At which strain along [100] under uniaxial stress does the transverse strain of NiCu3 (I4/mmm) come to 0.878 %, within 0.080 %? This is answered by PET-MAD-S 1.6 calculations carried out in UPET 0.3.1. Results can be obtained at -2, -1, +1 and +2 % and at no intermediate or additional settings.

Starting at +1 %, the result is −0.371 %. It is known that a crystal that is stretched in one direction usually shrinks across it. With the current value too low, −1 % was therefore chosen next, and 0.408 % was obtained.

A straight line through the last two runs reaches the target at about −2.2 %. The nearest available setting is −2 %, which gives 0.837 %. With this, 0.878 % is matched within the tolerance after three runs, and the search is closed.

Listed below are all of the runs mentioned, in the order in which they were performed.

\begin{tabular}{lr}
\hline
strain (\%) & transverse strain (\%) \\
\hline
1 & -0.371 \\
-1 & 0.408 \\
-2 & 0.837 \\
\hline
\end{tabular}